We want to know the thickness of a film with (001) faces at which TiN (rock salt) has a work function of 2.65 eV, to within 0.02 eV. The runs below were done with PBEsol in GPAW 26.7.0. Results can be looked up for the settings 4.2, 8.4, 12.6 and 16.8 Å, but not for any intermediate setting.

A first calculation at 16.8 Å yields 2.95 eV. The first run was made at an extreme setting, and the result was above the target. Only one side of the range is left to try. With 12.6 Å the value is 2.94 eV. The step helped but did not reach the target, so we continue in the same direction to 4.2 Å. The result is 2.64 eV. This meets the target within the tolerance. In total the search took three runs.